Which biaxial strain in the (001) plane brings the density of Ba2SnPbO6 (Fm-3m) to 7.735 g/cm³, within 0.020 g/cm³? Calculations with PET-MAD-S 1.6+D3(BJ) in UPET 0.3.1 can answer this. No settings other than -2, -1, 0, +1 and +2 % can be used for the runs.

At +2 %, the calculation gives 7.556 g/cm³. At this point the result is too low. It is known that stretching a crystal usually lowers its density, so the search moves to +1 %. This gives 7.666 g/cm³. A straight line through the last two runs reaches the target at about +0.4 %. The nearest available setting is 0 %, which gave 7.779 g/cm³. Between 0 % and +1 %, two adjacent settings, the result passes the target of 7.735 g/cm³, but neither lies within the tolerance. The search therefore concludes without a match. The nearest result is that of 0 %, at 7.779 g/cm³, and a straight line between the two results suggests the target would be reached at approximately +0.4 %.